**On the dependence of the density of Sr2TiRuO6 (P4/mmm) on strain along [100] under uniaxial stress**

At which strain along [100] under uniaxial stress does the density of Sr2TiRuO6 (P4/mmm) reach 5.610 g/cm³, within 0.008 g/cm³? Calculations with PBE in VASP 6.6.1 are used to answer this. Calculations are available at -3, -1.5, 0, +1.5 and +3 % and at no other settings.

We begin at 0 %, where the calculation yields 5.693 g/cm³.
It is known that stretching a crystal usually lowers its density. Given a value that is too high, the search turns to +1.5 %, where the result is 5.653 g/cm³.
A straight line through the last two runs reaches the target at about +3.1 %. The nearest available setting is +3 %, which gives 5.611 g/cm³.
With this result inside the tolerance, the search stops here, having taken three runs.